Finding a crystal of the desired minimum direct gap among crystals of space group P3m1

The question was which of 14 crystals of space group P3m1 had a minimum direct gap of 2.420 eV, within 0.200 eV. The minimum direct gap was calculated with HSE06 in VASP, one candidate at a time. All structures used here had first been relaxed with PBEsol. For every candidate, the mean atomic mass had been known beforehand. The values are given below.

```
candidate     mean atomic mass (u)
CaGaGeH                       45.9
Zn3SeS2                       56.5
Zn2Be2Te2SeS                  64.4
Al2GaAs2P                     50.8
Li2BrCl                       32.3
AlGa5N6                       38.3
ScBN2                         20.9
ZnBeS2                        34.6
MgZn3TeS3                     55.5
LaScO3                        46.4
Ga2InP3                       57.9
Ga2InSb3                     103.3
Sr2PH                         51.8
Ga2InAs3                      79.8
```

Earlier results for crystals of space group P3m1 had shown that those with a higher mean atomic mass mostly had a smaller minimum direct gap, and this guided the choice.

For Ga2InAs3, the first candidate, the minimum direct gap was 0.703 eV. Too low a value led to Ga2InP3, whose mean atomic mass of 57.9 u was lower. The calculation gave 1.926 eV. A straight line through the last two results put the target at a mean atomic mass of about 49.1 u. Of the candidates left, Al2GaAs2P came nearest, at 50.8 u, and it gave 2.324 eV. The crystal examined last was accordingly the one being looked for.